### Finding the pressure that gives YScO3 (R-3c) the wanted density

Calculations with MACE 0.3.16 at the MACE-MPA-0 level are employed to determine the pressure at which the density of YScO3 (R-3c) equals 4.500 g/cm³ within 0.020 g/cm³. It should be kept in mind that the available settings are limited to 0, 2.5, 5 and 10 GPa.

A calculation at 0 GPa provides the starting value of 4.151 g/cm³. The result so far was too low, and since pressure raises the density, the next run used 5 GPa, which gave 4.338 g/cm³. A linear estimate based on the two latest runs gives roughly 9.3 GPa, and the calculation at the closest available setting, 10 GPa, returns 4.502 g/cm³. Since this meets the target of 4.500 g/cm³ within the tolerance, the search ended here, having required three runs in all.